Which of 12 crystals of space group Pm has a Young's modulus of 18.2 GPa, within 2.0 GPa? The Young's modulus is calculated with SevenNet-0 in SevenNet, one candidate at a time. The table lists the volume per atom of every candidate, as known from earlier calculations.

| candidate | volume per atom (Å³) |
|---|---|
| Ba2Ca2Li3MgZn4 | 26.4 |
| Cu3Ag3Sn2 | 17.0 |
| Zn2CdCuO4 | 13.3 |
| CaZnCd2O4 | 16.0 |
| Ga8Sb3As2P3 | 24.5 |
| Pd2Pt2Si3Ge | 15.7 |
| Pd3PtGe4 | 16.7 |
| PdRu3SiGe3 | 15.2 |
| PdPt7Si7Ge | 15.6 |
| CoPtSiGe | 14.1 |
| Ti2TaPd3SiGe2 | 15.7 |
| MgZnCd2O4 | 14.4 |

Guide: for crystals of space group Pm, earlier results show a lower Young's modulus mostly where the volume per atom is larger.

Start with CaZnCd2O4: 57.9 GPa. Above the target, so a larger volume per atom is needed: Ga8Sb3As2P3, at 24.5 Å³, gives 55.6 GPa. Too high. Next is Ba2Ca2Li3MgZn4, whose volume per atom is larger (26.4 Å³). Result: 18.9 GPa. So this crystal is the one sought.